Finding the pressure that gives AgAsSe2 (R-3m) a target lattice parameter a

At what pressure does the lattice parameter a of AgAsSe2 (R-3m) reach 3.899 Å, to within 0.002 Å? This is answered with a series of PBE calculations in the unnamed code. The permitted settings are fixed at 0, 0.5, 1, 1.5 and 2 GPa, and no other values can be requested.

The first run, at 0 GPa, gives 3.922 Å. At this point the result is too high. It is known that pressure usually shortens the lattice parameters, so the search moves to 0.5 GPa, obtaining 3.914 Å. Drawing a straight line through the two most recent points suggests about 1.44 GPa. The closest setting that can be used is 1.5 GPa, yielding 3.898 Å. This meets the target of 3.899 Å within the tolerance, which concludes the search.